# Finding the strain along [110] under uniaxial stress that gives WO3 (P4/ncc) the wanted minimum direct gap

The aim is to find the strain along [110] under uniaxial stress at which WO3 (P4/ncc) reaches a minimum direct gap of 0.82 eV, to within 0.04 eV. We use EV93 calculations, run in VASP. The crystal structures used here had been relaxed beforehand with r2SCAN. Calculations are only available at the following settings: -3, -1.5, 0, +1.5 and +3 %.

At -1.5 %, the first run gives 1.51 eV. That is too high, and one run does not tell us which way to go, so we try a second run at -3 %. It gives 1.58 eV. This went in the wrong direction, so we switch to +1.5 % on the other side, which gives 1.13 eV. Following a straight line through the last two runs, the target falls at about +4.6 %. So the next run is at +3 %, the nearest available setting, giving 0.81 eV. This is close enough to the target of 0.82 eV, and the search ends after four runs.